Screening films with (100) faces that contain rhodium by work function

To find which of 9 films with (100) faces that contain rhodium reaches a work function of 4.33 eV within 0.03 eV, calculations with PBE in Quantum ESPRESSO are made candidate by candidate. Listed below is the mean nearest-neighbour distance of each candidate, taken from earlier calculations.

| candidate | crystal structure | film | mean nearest-neighbour distance (Å) |
|---|---|---|---|
| Rh3Ge2As(100) | – | 9 Å, As at the surface | 2.45 |
| Rh3SiGe2(100) | – | 9 Å, Si at the surface | 2.42 |
| BaAgRhAs2(100) | I-4m2 | 4.4 Å | 2.59 |
| RhGe(100) | – | 9 Å, Ge at the surface | 2.47 |
| Rh3Ge2Sb(100) | – | 9 Å, Sb at the surface | 2.52 |
| LaRhGe3(100) | I4mm | 6.7 Å | 2.60 |
| Rh4Ru3(100) | C2/m | 8.9 Å | 2.61 |
| Al4CuRh(100) | I422 | 9.0 Å | 2.50 |
| LaRh2As2(100) | P4/nmm | 6.5 Å | 2.59 |

Since earlier results for films with (100) faces that contain rhodium show a larger mean nearest-neighbour distance mostly going with a smaller work function, the candidates are chosen accordingly. The search starts with Rh3SiGe2(100), which gives 4.87 eV. Next, because the value is too high, comes Rh3Ge2Sb(100), whose mean nearest-neighbour distance of 2.52 Å is larger. Its result is 4.42 eV. That is too high, so a crystal with a larger mean nearest-neighbour distance comes next: BaAgRhAs2(100), whose mean nearest-neighbour distance is 2.59 Å. It gives 4.33 eV. Since this is within the tolerance of the target value, this crystal is the one that was looked for, found after three runs.